Controlling the mean nearest-neighbour distance of HfSeS (single layer) with the strain along a shortest lattice vector under uniaxial stress

We want to find the strain along a shortest lattice vector under uniaxial stress at which the mean nearest-neighbour distance of HfSeS (single layer) reaches 2.5916 Å, within 0.0004 Å. To answer this, we run PBE calculations in CP2K. For this question, results are available only for 0, +0.8, +1.6 and +3.2 %.

We start with 0 % and obtain 2.5936 Å. Too high at the first, end-of-range setting. That leaves settings on one side only. The next, +0.8 %, gives 2.5916 Å. With this, the target of 2.5916 Å is met within the tolerance, and we stop.